To find which of 12 crystals that contain copper reaches a Fermi velocity of 3.9 ×10⁵ m/s (within 0.4 ×10⁵ m/s), candidates were run one by one with PBEsol in GPAW. The table below lists the volume per atom of each candidate, taken from earlier calculations.

| candidate | volume per atom (Å³) |
|---|---|
| NiCu2Pt (C2/m) | 12.2 |
| Al2CuAg (P3m1) | 15.0 |
| InCuPd2 (P-6m2) | 17.4 |
| AlCuAg (half-Heusler) | 16.6 |
| Cu2O (antifluorite) | 10.9 |
| TiAlCuIr (F-43m) | 13.8 |
| NiCuTe2 (R-3m) | 18.7 |
| TaCo2Cu (P4/mmm) | 12.0 |
| CdCuSb (half-Heusler) | 20.4 |
| CuBi (R-3m) | 21.1 |
| CuAuSb2 (P-3m1) | 21.0 |
| CoNiCu2 (Imm2) | 10.9 |

Among crystals that contain copper, a larger volume per atom has mostly gone with a higher Fermi velocity in earlier results, and the search uses this as a guide.

1. A first calculation for NiCuTe2 returns 6.5 ×10⁵ m/s.
2. Next, AlCuAg, picked for its smaller volume per atom of 16.6 Å³ because the last value was too high. It returns 11.4 ×10⁵ m/s.
3. Contrary to the trend, AlCuAg moves the result away from the target. The search proceeds with volume per atom as a rough guide only. Next, CoNiCu2, picked for its smaller volume per atom of 10.9 Å³ because the last value was too high. It returns 2.5 ×10⁵ m/s.
4. A straight line through the last two results puts the target at a volume per atom of about 11.8 Å³. Of the remaining candidates, TaCo2Cu comes nearest (12.0 Å³), and it gives 4.1 ×10⁵ m/s.

Since this crystal fits, the search stops after four runs.